## Biaxial strain in the (0001) plane and the strain normal to the plane of Ti3SiC2 (P6_3/mmc)

Question: at which biaxial strain in the (0001) plane does the strain normal to the plane of Ti3SiC2 (P6_3/mmc) reach -0.868 %, within 0.200 %? Answered by calculations with PBE in VASP 6.6.1. Runs can be made only at -3, -1.5, +1.5 and +3 %.

The first run is at -1.5 % and gives 0.840 %.

Result so far: too high. Known relation: a crystal that is stretched in a plane usually gets thinner across it. Next setting accordingly: +1.5 %. Value: -0.812 %.

This is within the tolerance, and the search ends.